The question is: what biaxial strain in the (0001) plane brings the volume per atom of SiC (R3m) to 10.69 Å³, to within 0.04 Å³? The calculations use PET-OMat-S in UPET. Only the following settings can be used in a run: 0, +1.2, +2.4 and +3.6 %.

Starting at 0 %, the calculation gives 10.48 Å³. At this point the result is too low. It is known that stretching a crystal usually gives it more volume. Applying this, the next setting is +1.2 %, and the run gives 10.71 Å³. No further runs are needed, because this value is within the tolerance. In total, the search took two runs.